Goal: find the share of Si replaced by Ge at which Mg2Si (antifluorite) has a lattice parameter a of 6.394 Å, give or take 0.003 Å. Method: PBE in VASP 6.6.1. The settings we could run are 0, 25, 50, 75 and 100 %. Nothing in between was computed.

Starting point 50 %, result 6.386 Å.

That's too low, and one run doesn't show which way to go, so the next is at 100 %. It gives 6.413 Å.

A linear estimate gives about 65 %. The closest available setting is 75 %, with 6.399 Å.

This search ends without a match. The target, 6.394 Å, falls between the results for the neighbouring settings 50 % and 75 %, and neither is close enough. 75 % comes nearest, with 6.399 Å. A linear estimate puts the target at roughly 65 %.